A search of films that contain strontium for a given band gap

Goal: a band gap of 2.5 eV, within 0.1 eV, among 11 films that contain strontium. Candidates are run singly with HSE06 in the unnamed code.

Earlier calculations provide the following mean nearest-neighbour distances for the candidates.

| candidate | crystal structure | film | mean nearest-neighbour distance (Å) |
|---|---|---|---|
| SrGeF6(110) | Fm-3m | 14.9 Å | 1.868 |
| SrNiO3(10-10) | P6_3mc | 9.3 Å | 1.984 |
| Sr2MgSb2(100) | Cmc2_1 | 4.7 Å | 2.947 |
| Sr2SnO4(110) | Cmce | 13.0 Å | 2.133 |
| Sr3Al2O6(101) | I4/mmm | 11.0 Å | 2.019 |
| SrTa2O6(11-20) | P-31m | 10.6 Å | 1.971 |
| SrCu2SiS4(100) | I-42m | 9.2 Å | 2.282 |
| SrZnO2(010) | Pnma | 6.6 Å | 2.050 |
| Sr2ScBiO6(11-20) | R-3 | 8.7 Å | 2.096 |
| SrO2(100) | Cmcm | 10.3 Å | 1.803 |
| SrCa4O5(010) | C2/m | 5.1 Å | 2.291 |

The choice is guided by earlier results for films that contain strontium: where the mean nearest-neighbour distance is larger, the band gap is mostly smaller.

Candidate one, SrO2(100), yields 4.0 eV. The result is above target. Next is Sr2ScBiO6(11-20), with a larger mean nearest-neighbour distance of 2.096 Å, giving 2.8 eV. From a straight line through the last two points, the target lies at a mean nearest-neighbour distance of roughly 2.169 Å. Sr2SnO4(110), with 2.133 Å, comes closest and gives 4.0 eV. Sr2SnO4(110) shifted the value the wrong way. Mean nearest-neighbour distance does not account for everything here. SrCa4O5(010) follows, chosen for its larger mean nearest-neighbour distance of 2.291 Å. Result: 2.5 eV. SrCa4O5(010) gives 2.5 eV, which meets 2.5 eV. Total: four runs.